I searched 9 crystals of three elements for a density of 4.67 g/cm³, allowing 0.30 g/cm³. The calculations were made with r2SCAN in the unnamed plane-wave code, one candidate after another. Each candidate's mean atomic mass, known in advance, is given below:

```
candidate              mean atomic mass (u)
Pt4Bi3Sb5 (R3)                        168.0
Ta3W2N5 (P-6m2)                        98.1
AlIn2N3 (Cmc2_1)                       49.8
ZnCd4Te5 (Imm2)                       115.3
CuScO2 (P6_3/mmc)                      35.1
Ni4Si3Sn (R3)                          54.7
Zr4Co7Ge6 (Im-3m)                      71.4
Sr3Nb2O8 (R-3m)                        44.4
CsNaSe (half-Heusler)                  78.3
```

To choose the next candidate, I relied on earlier results for crystals of three elements: those with a higher mean atomic mass mostly show a higher density.

I began with ZnCd4Te5, whose density came out as 5.66 g/cm³.

The result being too high, the next candidate was Ta3W2N5, which has a lower mean atomic mass (98.1 u). It gave 15.45 g/cm³.

This went against the rule of thumb: with Ta3W2N5, the value moved further from the target. Evidently the mean atomic mass is not the only factor, and I continued. To bring the value down, the next crystal needed a lower mean atomic mass. I took CuScO2, with 35.1 u, and the result was 4.59 g/cm³.

This is the crystal I was looking for, so the search ends here.